The question here is at which biaxial strain in the (0001) plane the minimum direct gap of BaSr2Cl6 (P-6) reaches 6.291 eV, within 0.020 eV. I answered it with HSE06@PBE calculations in GPAW 26.7.0. These values were computed on structures that had already been relaxed with r2SCAN. Keep in mind that we can run it at -4.5, -3, -1.5 and 0 %, and at no other setting.

The first run, at 0 %, gave 5.899 eV. The first run was at one end of the available settings, and its result came out too low. That leaves only the settings on one side, so the next run used -3 %, which gives 6.162 eV. Going by a straight line through the last two points, the target should be reached near -4.5 %. The nearest available setting, -4.5 %, gave 6.282 eV. That meets the target within the tolerance, so there was no need to go further. In all, the search used three runs.